# The change in volume per atom of Sc4AlN5 (I4/mmm) as a function of pressure, with a search for a target value

Here I determine, with CHGNet 0.3.0 calculations in the chgnet package, the pressure at which Sc4AlN5 (I4/mmm) has a change in volume per atom of −2.7 % within 0.2 %. The available settings are 2.5, 5, 7.5 and 10 GPa, and I have no runs between them.

The first run, at 2.5 GPa, gives −1.5 %.

At the extreme setting used first, the computed value is too high. The remaining settings lie on a single side, and 5 GPa is taken next. It gives −2.6 %.

That is close enough to the target of −2.7 %, and the search ends here.